Among 10 crystals of space group Im-3m, the workflow seeks one with a maximum atomic spin moment within 0.20 μB of 1.77 μB, calculating the maximum atomic spin moment with PBE+U in VASP 6.6.1 for one candidate at a time. The following volumes per atom come from earlier calculations on the candidates.

| candidate | volume per atom (Å³) |
|---|---|
| Gd6Zn4Pd13 | 19.2 |
| Eu4Rh7Pb6 | 22.5 |
| K4Mn3ZnF12 | 15.1 |
| Gd6Cd4Ni13 | 17.1 |
| Gd4Os7Ge6 | 17.6 |
| K4MgNi3F12 | 13.4 |
| Gd4Ga6Ir7 | 17.9 |
| V3SbF12 | 16.8 |
| K4MgMn3F12 | 14.9 |
| Eu3Ni6Si2 | 16.5 |

The choice is guided by earlier results for crystals of space group Im-3m: a larger volume per atom there mostly comes with a larger maximum atomic spin moment.

Run 1: Eu3Ni6Si2, giving 6.73 μB.

Too high. A candidate with a smaller volume per atom is next, K4MgNi3F12 (13.4 Å³), which gives 1.84 μB.

This is the crystal being looked for. The search ends after two runs.